Target: a minimum direct gap of 2.15 eV for GeS (single layer), within 0.02 eV. I vary the biaxial strain in its plane and calculate with r2SCAN, using VASP. Only -2.4, -1.2, 0, +1.2 and +2.4 % can be computed, so I stay with those.

At 0 % the result is 2.04 eV. The value is too low, and one run gives no direction. Second run at -2.4 %: 1.83 eV.

A linear estimate gives about +1.3 %. I take +1.2 %, the nearest setting, and get 2.14 eV. This is close enough to 2.15 eV. The search ends after three runs.